### Pressure as a route to a target lattice parameter b in GaCuCl4 (Cmmm)

At which pressure does the lattice parameter b of GaCuCl4 (Cmmm) reach 8.05 Å, within 0.02 Å? Calculations with PBEsol in VASP answer this. The available settings are 2, 4, 6 and 8 GPa, and no others can be run.

The search starts at 4 GPa. The result is 8.29 Å. So far the result is too high. It is known that pressure usually shortens the lattice parameters. This points to 6 GPa as the next setting, which gives 8.15 Å.

A straight line through the last two points crosses the target at about 7.4 GPa. Of the available settings, 8 GPa is nearest. It gives 8.05 Å. This is within the tolerance. The search is complete.